Using PBEsol in GPAW, we determined the pressure required for the density of K4ZnAs2 (R-3m) to equal 2.63 g/cm³ within 0.01 g/cm³. Runs are available at 0, 0.5, 1 and 1.5 GPa and at no other settings.

The first calculation, at 0 GPa, gave 2.50 g/cm³. The value obtained so far was too low. Since pressure raises the density, the next run used 0.5 GPa, which gave 2.57 g/cm³. A straight line through the last two points reaches the target at about 0.93 GPa. The nearest available setting is 1 GPa, which gave 2.63 g/cm³. The result is within the tolerance, and no further runs were needed. In total the search took three runs.